The goal is a density of 2.6 g/cm³, within 0.2 g/cm³. The candidates are 12 crystals that contain phosphorus. We calculate them one after the other with MACE-MPA-0, using MACE. The table below lists the known mean atomic mass of each candidate.

| candidate | structure | mean atomic mass (u) |
|---|---|---|
| GaInP2 | R3m | 62 |
| Lu2PN | P4/mmm | 99 |
| AlP | Pa-3 | 29 |
| ZrZn4Bi2P2 | P4/mmm | 93 |
| Al4Ga2InAs6P | Cm | 60 |
| Al2AsP | R3m | 40 |
| Al5P3N2 | Imm2 | 26 |
| VP | NiAs type | 41 |
| Ga3In4As5P2 | R3m | 79 |
| AlGa2AsP2 | P3m1 | 51 |
| Al3GaSbAs2P | Cm | 57 |
| Zr3Sn3P5N3 | P-6 | 59 |

Among crystals that contain phosphorus, the density is mostly higher where the mean atomic mass is higher. This is known from earlier results. We choose candidates with it in mind.

For GaInP2, the first candidate, the density is 4.3 g/cm³.

Too high. We move to a lower mean atomic mass and choose VP, whose mean atomic mass is 41 u. The result is 5.2 g/cm³.

The result for VP moved away from the target. This goes against the rule of thumb. So the mean atomic mass is not all that counts. We continue the search. Because the value is too high, the search turns to Al5P3N2, which has a lower mean atomic mass (26 u). The calculation gives 2.7 g/cm³.

This matches the target of 2.6 g/cm³. The search ends here.